Sought: the biaxial strain in the (0001) plane at which NbSbBr (P-6m2) has a strain normal to the plane of -0.4 %, within 0.1 %. Calculations with rev-vdW-DF2 in VASP. Only the settings -1, -0.5, +0.5 and +1 % are available for runs.

Starting at -0.5 %, the result is 0.3 %.

Current value: too high. Because a crystal that is stretched in a plane usually gets thinner across it, the search moves to +0.5 % and obtains -0.4 %. That matches -0.4 % within tolerance, and the search stops here, after two runs.